For AlInCO (P3m1), the task is to find the biaxial strain in the (0001) plane at which the strain normal to the plane comes to 0.8 %, give or take 0.2 %. The runs were done with PBEsol in SIESTA 5.4.2. One thing to be aware of is that the setting cannot be varied freely. Runs are possible at -2.4, -1.2, +1.2 and +2.4 % and at no other values.

Starting at -2.4 %, the value is 1.8 %. The current result is too high, and a crystal that is stretched in a plane usually gets thinner across it. Putting those two together, the next setting to try was +1.2 %. It gave -1.0 %. A linear estimate from the last two runs suggests -1.1 %. I ran the nearest available setting, -1.2 %, and got 0.9 %. This result is within the tolerance, which ends the search.

Here are the same runs again as a table, in the order they were done.

```
strain (%),normal strain (%)
-2.4,1.8
1.2,-1.0
-1.2,0.9
```